## Finding the biaxial strain in the (001) plane that gives TiNbAl2Co4 (P-4m2) the mean nearest-neighbour distance I want

The question is at which biaxial strain in the (001) plane the mean nearest-neighbour distance of TiNbAl2Co4 (P-4m2) reaches 2.5431 Å, within 0.0030 Å, and PET-OMat-S calculations in UPET are used to find it. The choice is restricted to -1, -0.5, 0, +0.5 and +1 %, since those are the only settings at which runs can be made.

At -1 %, the first result is 2.4922 Å. The value so far is too low, and since stretching a crystal usually moves its atoms apart, the next setting to try is -0.5 %, which gives 2.5048 Å. From a straight line through the last two runs, the target should be met at around +1.02 %. The closest setting is +1 %, and it gives 2.5425 Å. The result is within the tolerance, which ends the search after three runs.